For Zr3NbO8 (I4/mmm), I searched for the pressure that gives a mean nearest-neighbour distance of 2.1657 Å, within 0.0008 Å. The runs used r2SCAN in the unnamed plane-wave code. The runs are limited to 0, 1.5, 3, 4.5 and 6 GPa.

I started at 0 GPa. That gives 2.1795 Å. Right now the value is too high. Since pressure usually brings the atoms closer together, I moved to 3 GPa. The value there is 2.1713 Å.

The linear estimate from the last two runs is about 5.0 GPa. I used 4.5 GPa, the closest setting, and got 2.1674 Å. The last step helped, but not enough. 6 GPa, further along, gives 2.1636 Å. The target of 2.1657 Å lies between the results for 4.5 GPa and 6 GPa. These two are neighbouring settings. Neither result is within the tolerance. The closer one is 4.5 GPa, with 2.1674 Å. A straight line between the two results would reach the target at about 5.2 GPa.